Finding the pressure at which KNaO (half-Heusler) reaches a given band gap

In this exercise we look for the pressure at which KNaO (half-Heusler) has a band gap of 2.34 eV, within 0.05 eV. The calculations are done with PBE in GPAW. The setting cannot be varied freely here, because results can be obtained at 0, 5, 10, 15 and 20 GPa and at no other values.

At 5 GPa, the starting point, the result is 2.09 eV. Because the value is too low and one point fixes no direction, we take a second point at 10 GPa, where we find 2.37 eV. The result is within the tolerance of the target, so we stop here, having made two runs.